Runs with PBE0@PBE in GPAW 26.7.0 are used to find the biaxial strain in the (001) plane at which the minimum direct gap of Y2HfO5 (Cmcm) equals 6.51 eV within 0.01 eV. The geometries come from an earlier relaxation with r2SCAN. Calculations are available only at the following settings: -1.2, 0, +1.2 and +2.4 %.

We start at 0 % and obtain 6.76 eV.

Since the result is too high and one run cannot tell the direction, a second run follows at +1.2 %. It gives 6.65 eV.

Drawing a straight line through the last two results puts the target near +2.7 %. At the nearest setting, +2.4 %, the result is 6.51 eV.

That falls within the tolerance, which ends the search. It took three runs in total.

The following table summarises each of these runs in the order in which they were made.

| strain (%) | minimum direct gap (eV) |
|---|---|
| 0 | 6.76 |
| 1.2 | 6.65 |
| 2.4 | 6.51 |